Which biaxial strain in the (0001) plane brings the band gap of MgPb2SeS2 (P-3m1) to 0.348 eV? We accept results within 0.020 eV. Each run is done with VASP at the PBEsol level. Only the settings 0, +1, +2 and +3 % are available for runs.

The search begins at +3 %, with a result of 0.552 eV. Run one sat at the edge of the available settings. The value it gave was too high. So the search can only move one way from here. Next up is +2 %, which gives 0.472 eV.

Drawing a straight line through the last two results gives about +0.5 %. The next run is at 0 %, the nearest option. The result is 0.217 eV. A straight line through the last two points hits the target near +1.0 %. Running at +1 %, the closest setting, gives 0.351 eV. This value is close enough to the target of 0.348 eV. The search took four runs.